A screen of crystals of space group Fmm2 that contain sulfur by formation energy

Out of 8 crystals of space group Fmm2 that contain sulfur, which one has a formation energy of -0.934 eV/atom (within 0.010 eV/atom)? To find out, we calculated the formation energy for the candidates one after the other, using PBE in Quantum ESPRESSO 7.5. Earlier calculations give us the mean nearest-neighbour distance of each candidate, listed in the following table.

| candidate | mean nearest-neighbour distance (Å) |
|---|---|
| K3PSe2S2 | 2.521 |
| K2Sr8Si3S5 | 2.861 |
| Li3PSe2S2 | 2.268 |
| Rb2Sr8Si3S5 | 2.861 |
| MgZnCd2Se2S2 | 2.474 |
| Cs2Sr8Si3S5 | 2.869 |
| ZnCd3Se2S2 | 2.484 |
| Zn3CdSe2S2 | 2.425 |

For crystals of space group Fmm2 that contain sulfur, a larger mean nearest-neighbour distance usually goes along with a lower formation energy, based on earlier results. This helped us choose the next candidate.

1. For K2Sr8Si3S5, our first candidate, we get a formation energy of -0.998 eV/atom.
2. The value is below the target, so we picked ZnCd3Se2S2, which has a smaller mean nearest-neighbour distance (2.484 Å). Its result is -0.651 eV/atom.
3. Since this is too high, the next candidate should have a larger mean nearest-neighbour distance. We chose K3PSe2S2 (2.521 Å) and got -0.933 eV/atom.

Since this is within the tolerance of the target, we can stop here.